Calculations with PBE+D3(BJ) in GPAW 26.7.0 are used to find the strain along [001] under uniaxial stress at which the mean nearest-neighbour distance of TaMoAs2Cl2 (Cm) is 2.462 Å, within 0.002 Å. Only the settings -2.4, -1.2, 0, +1.2 and +2.4 % are accessible to the calculations.

The first run, at 0 %, gives 2.476 Å.

The current value is too high. It is known that stretching a crystal usually moves its atoms apart. The search therefore moves to -1.2 %, which yields 2.468 Å.

The straight line through the two most recent results meets the target at roughly -2.1 %. At -2.4 %, the nearest setting that can be used, the calculation gives 2.461 Å.

This value meets the target of 2.462 Å within the tolerance, and no further run is needed.